Calculations with PBEsol in VASP were used to determine at which biaxial strain in the (001) plane the mean nearest-neighbour distance of Y2Tl2S3O (Pm) came to 2.5868 Å, within 0.0020 Å. Runs could be performed only at -2, -1, 0, +1 and +2 %.

At 0 %, the first run gave 2.5951 Å.

The result up to this point had been too high. As stretching a crystal usually moves its atoms apart, -2 % lay on the side that should correct this, and it gave 2.5771 Å.

Drawing a straight line through the last two results placed the target near -0.9 %. The closest setting available was -1 %, and it gave 2.5860 Å.

Since this fell within the tolerance, the search stopped after three runs.